The aim is to find, among 11 crystals of the CdI2 type, one with a density of 5.72 g/cm³ to within 0.20 g/cm³. Each candidate was calculated in turn with PBE in GPAW. The mean atomic mass is already known for each candidate:

```
candidate  mean atomic mass (u)
V2C                        38.0
CoRu2                      87.0
LiAu2                     133.6
MnFe2                      55.5
Nb2C                       65.9
IrTe2                     149.1
TiMo2                      79.9
TiTe2                     101.0
LiAg2                      74.2
V2Mn                       52.3
Pd2Rh                     105.2
```

For crystals of the CdI2 type, earlier results show that a higher mean atomic mass mostly goes with a higher density. The choice of candidate follows this. For LiAg2, the first candidate, the density is 7.25 g/cm³. The result is above the target, so we moved to V2Mn, whose mean atomic mass is lower at 52.3 u. It gives 7.00 g/cm³. Too high. A lower mean atomic mass should help, so V2C (38.0 u) comes next, giving 5.74 g/cm³. This is the crystal sought, so the search ends here.